Using PBE in VASP 6.6.1, the minimum direct gap is calculated for candidates from 13 crystals of space group C2/c in turn until one lies within 0.100 eV of 3.557 eV.

For each candidate, the volume per atom from earlier calculations is given below.

```
candidate,volume per atom (Å³)
K2SiO3,18.944
ZnP2O6,11.983
CaAlF5,13.611
Zn3P2O8,13.754
Si2GeO6,11.277
NaGaSi2O6,10.920
CaAg2O2,18.846
KBiO2,20.295
Li6Hf2S7,18.581
Ca3Sc2N4,15.898
K2GeO3,19.986
K2CO3,16.543
NaLiC2,15.047
```

The candidates are crystals of space group C2/c. For such crystals of space group C2/c, earlier results link a larger volume per atom with a smaller minimum direct gap in most cases. The choice relies on this link. The first candidate is NaGaSi2O6, with a minimum direct gap of 4.227 eV. The result is too high, so the next candidate has a larger volume per atom: ZnP2O6, at 11.983 Å³. It gives 4.694 eV. Against the trend, ZnP2O6 moves the result away from the target. The search continues, with volume per atom treated as a guide rather than a rule. Since the value is above the target, a crystal with a larger volume per atom is chosen next. This is NaLiC2 (15.047 Å³), which gives 3.510 eV. This crystal is the one that was looked for, and the search ends here.